## Finding one of the crystals of space group P4/nmm with the wanted density

Using CHGNet 0.3.0 in the chgnet package, we searched among 13 crystals of space group P4/nmm for one whose density is 3.953 g/cm³, allowing a deviation of 0.200 g/cm³, and calculated the candidates one by one.

We started from the known mean atomic mass of all candidates, given in the table below.

| candidate | mean atomic mass (u) |
|---|---|
| LaZnPO | 62.8 |
| LaNiBN | 55.6 |
| GdCuSb2 | 116.1 |
| LiNdSO | 49.8 |
| Pb2TeS | 143.5 |
| CuBiTeO | 104.0 |
| MoO3 | 36.0 |
| MnPbAsF | 89.0 |
| ZrCuSi2 | 52.7 |
| PbClF | 87.2 |
| NbW | 138.4 |
| EuZn2Ge2 | 85.6 |
| KMnBi | 101.0 |

The selection was guided by the trend seen earlier for crystals of space group P4/nmm, in which a higher mean atomic mass mostly comes with a higher density.

We began with MnPbAsF and obtained a density of 7.889 g/cm³. This is too high, so we turned next to a crystal with a lower mean atomic mass, namely MoO3, whose mean atomic mass is 36.0 u. It gave 3.989 g/cm³. This is the crystal that was sought, so the search ended here after two runs.